Worked exercise: using PBEsol in VASP 6.6.1, determine the thickness of a film with (110) faces for which the mean nearest-neighbour distance of MgNi (CsCl type) equals 2.5676 Å to within 0.0010 Å. Runs are available at 6.4, 8.5, 10.6 and 12.8 Å only, so the answer must be sought among these settings.

The first run, at 6.4 Å, gives 2.5417 Å.

With the first run made at a limit of the range and its value too low, settings on only one side are left for consideration. 10.6 Å is selected next. The result is 2.5585 Å.

The direction was correct but the distance too small, so 12.8 Å comes next, giving 2.5679 Å.

This lies within the tolerance, so we are finished after three runs.